Finding the strain along [100] under uniaxial stress that gives MgCu2SiSe4 (Pmn2_1) a chosen volume per atom

At what strain along [100] under uniaxial stress does the volume per atom of MgCu2SiSe4 (Pmn2_1) come to 21.65 Å³, within 0.02 Å³? I answered this with PBEsol calculations in VASP. Because the available runs cover just -4.5, -3, -1.5 and 0 %, the question can only be answered to the resolution of these settings.

At −3 %, the first calculation gives 21.41 Å³. It is known that stretching a crystal usually gives it more volume. As the result up to this point was too low, this pointed towards −1.5 %, which gave 21.53 Å³. A linear estimate based on the last two runs gives about 0.0 %. The nearest available setting is 0 %, and there the result is 21.64 Å³. This is within the tolerance, so the search ended here.